The search covers 13 crystals that contain aluminium. The goal is a minimum direct gap within 0.080 eV of 2.512 eV, computed with LDA in Quantum ESPRESSO 7.5 for one candidate after another. From earlier calculations, the candidates have the following formation energies:

| candidate | structure | formation energy (eV/atom) |
|---|---|---|
| AlGaInN3 | P2_1 | -0.898 |
| Y3Al5N8 | Cmm2 | -1.537 |
| Al2AsP | I-42d | -0.534 |
| Al3In3As5P | P3m1 | -0.320 |
| Al2InSb2As | I-4m2 | -0.188 |
| Al3InP4 | P-4m2 | -0.497 |
| YAlN2 | P3m1 | -1.522 |
| AlGa2InS6 | R3 | -0.792 |
| Al3Ga2As5 | R3m | -0.406 |
| YAlGa2N4 | Pm | -1.174 |
| Ga3AlAs4 | Cm | -0.341 |
| Sc3AlInN5 | R3m | -1.651 |
| AlGaSbAs | P3m1 | -0.239 |

The choice follows a trend from earlier results for crystals that contain aluminium: where the formation energy is higher, the minimum direct gap is mostly smaller. The search starts with YAlGa2N4, which yields 2.246 eV. The result lies below the target. A crystal with a lower formation energy comes next, YAlN2 (-1.522 eV/atom), and gives 2.545 eV. That matches the target of 2.512 eV, and the search among the crystals stops here.